This search concerns Sr2ZrTiO6 (I4/m): which pressure gives a band gap of 2.770 eV, within 0.006 eV? Each run is an optB88-vdW calculation in Quantum ESPRESSO. The geometries were taken from an earlier relaxation with PBEsol. Only the settings 0, 1.5, 3 and 6 GPa are available, so the search is limited to these values.

The search opens with a run at 0 GPa, which gives 2.753 eV. The value from the first run, made at the extreme setting, is too low. With only one direction left, we take 3 GPa next. The result is 2.817 eV. From the last two runs, a linear estimate points to 0.8 GPa. Rounding to the nearest available setting, we run at 1.5 GPa and obtain 2.785 eV. The search stops here. The results for 0 GPa and 1.5 GPa, adjacent settings, enclose the target of 2.770 eV, but neither is close enough. We record 1.5 GPa, with 2.785 eV, as the closest, and estimate by linear interpolation that the target would be reached at about 0.8 GPa.